For LaLuAl2O6 (P4/mmm), the density should reach 7.91 g/cm³, within 0.02 g/cm³. The pressure needed is found with TPSS in VASP. The choice is limited to 0, 3, 6 and 12 GPa, since runs are possible only there.

The first run, at 0 GPa, gives 7.54 g/cm³. The value so far is too low. Since pressure raises the density, the next setting is 3 GPa, which gives 7.64 g/cm³. By a straight line through the last two points the target lies at about 11.1 GPa. The run at 12 GPa, nearest to it, gives 7.92 g/cm³. That is close enough to 7.91 g/cm³. The search needed three runs in all.